Search for a given band gap in crystals of space group C2/m

Which of 8 crystals of space group C2/m reaches a band gap of 0.4 eV, within 0.1 eV? PBEsol+D3(BJ) calculations in GPAW 26.7.0 test one candidate at a time. Structures come from an earlier relaxation with PBEsol.

Each candidate's mean atomic mass is known beforehand and listed below.

```
candidate  mean atomic mass (u)
KHgO                         85
KHgSe                       106
KHgTe                       122
SiGeO4                       27
MgZnO2                       30
In2Ge2O7                     44
Li4BrCl3                     27
KHgS                         91
```

The choice is guided by earlier results for crystals of space group C2/m: a higher mean atomic mass has mostly come with a smaller band gap.

The first candidate, MgZnO2, gives 2.1 eV. The result is too high. Next comes KHgO, whose mean atomic mass is higher (85 u). It gives 0.9 eV. Linear estimate: a mean atomic mass of about 108 u. Nearest remaining candidate KHgSe (106 u), result 0.7 eV. This is too high. The next candidate should have a higher mean atomic mass. KHgTe, at 122 u, gives 0.5 eV. With 0.5 eV, KHgTe meets the target of 0.4 eV after four runs.